Calculations with PBEsol in VASP are used to locate the share of Rb replaced by Li at which the transverse speed of sound of RbI (rock salt) equals 1.52 km/s to within 0.03 km/s. Runs are available only at 0, 25, 50, 75 and 100 %.

We begin at 50 % and obtain 1.37 km/s. The result is below the target. To learn the direction, a run at 75 % follows, which gives 1.53 km/s. This is within the tolerance, and the search ends.